The goal is to find which of 13 crystals of space group R3 has a minimum direct gap of 2.49 eV, within 0.10 eV. The minimum direct gap is calculated with TPSS in VASP 6.6.1, one candidate at a time. The crystal structures had been relaxed with PBE before these calculations. The following table gives the mean atomic mass of each candidate, which is already known.

```
candidate   mean atomic mass (u)
MgCdSn2O6                   47.0
Li2TaNbS6                   48.0
Li2TaPO6                    32.2
Li2TaNbO6                   38.4
ScAlGa2O6                   30.7
Hf2AgSbO6                   68.3
HfZn2GeO6                   47.8
ScAl2GaO6                   26.5
ScBi3O6                     76.8
Li2NbBiO6                   41.2
Ag6BiSbSe6                 103.7
ScGaIn2O6                   44.0
Al2GaInO6                   33.5
```

Earlier results for crystals of space group R3 show a trend. Those with a higher mean atomic mass mostly have a smaller minimum direct gap. We use this to guide the choice.

First, Li2TaPO6 is calculated. The result is 4.04 eV. The last result is above the target. So I looked for a higher mean atomic mass. Hf2AgSbO6 has a mean atomic mass of 68.3 u and gives 3.04 eV. This is too high. The next choice is ScBi3O6, which has a higher mean atomic mass of 76.8 u. Its result is 2.45 eV. The result lies within the tolerance. This crystal is the answer, found after three runs.